Finding the biaxial strain in the (001) plane that gives CoNi2Si6 (Immm) the wanted volume per atom

At which biaxial strain in the (001) plane does the volume per atom of CoNi2Si6 (Immm) reach 12.594 Å³, within 0.020 Å³? We answer this with PBEsol calculations in VASP. We pick the answer from -0.75, 0, +0.75 and +1.5 %, because those are the only settings we can run.

We begin with 0 %, which gives 12.720 Å³. So far the result is too high. We know that stretching a crystal usually gives it more volume, so the next run uses -0.75 % and gives 12.598 Å³. With this result inside the tolerance, the search is complete.